### Biaxial strain in the (001) plane needed for a given minimum direct gap in BaHf2PbO6 (P4/mmm)

Which biaxial strain in the (001) plane gives BaHf2PbO6 (P4/mmm) a minimum direct gap of 4.871 eV, to within 0.020 eV? HSE06@PBE runs in GPAW 26.7.0 settle this. The crystal structures were relaxed beforehand with PBEsol. Only the settings -4.5, -3, -1.5 and 0 % are available for runs.

The first run, at 0 %, gives 4.967 eV. The value from the first run, taken at an end of the range, is too high. This leaves the settings on one side only, and −1.5 % comes next, giving 4.857 eV. The target 4.871 eV is met within the tolerance, and the search ends. For exactly 4.871 eV, interpolation between runs gives about −1.31 %.